Which of 13 crystals that contain ruthenium has an elastic constant C12 of 123.38 GPa, to within 5.00 GPa? The elastic constant C12 is calculated for one candidate after another with PBEsol in VASP 6.6.1.

Earlier calculations already provide formation energy for all candidates, summarised in this table.

```
candidate     structure  formation energy (eV/atom)
PaInRu2         Heusler                       -0.33
TaAl3Ru2           P4mm                       -0.53
TaCo2Ru          P4/mmm                       -0.23
Al2Ru      antifluorite                       -0.29
NbRuP      half-Heusler                       -0.59
RuWMo2          Heusler                        0.20
TiRu6W           P4/mmm                       -0.10
AlAgPtRu          F-43m                       -0.15
TiNiRuSi2         I-4m2                       -0.62
LiRuP             P-62m                       -0.65
HfRuTe     half-Heusler                       -0.65
TiTaRu2         Heusler                       -0.53
Ru2SiGe          P4/mmm                       -0.50
```

Guiding the choice is a rule from earlier results for crystals that contain ruthenium: a higher formation energy mostly comes with a higher elastic constant C12.

The search begins with RuWMo2, which gives 249.26 GPa. Too high. Next is Ru2SiGe, whose formation energy of -0.50 eV/atom is lower, with a result of 138.53 GPa. Next, NbRuP is chosen, since its formation energy of -0.59 eV/atom lies nearest to the -0.60 eV/atom given by a straight line through the last two results. It gives 182.26 GPa. Contrary to the rule of thumb, the value for NbRuP lies further off, so formation energy does not settle everything. The search goes on from here. Since the result is too high, LiRuP is chosen next for its lower formation energy of -0.65 eV/atom, and it gives 124.68 GPa. With this result the crystal that was looked for has been found.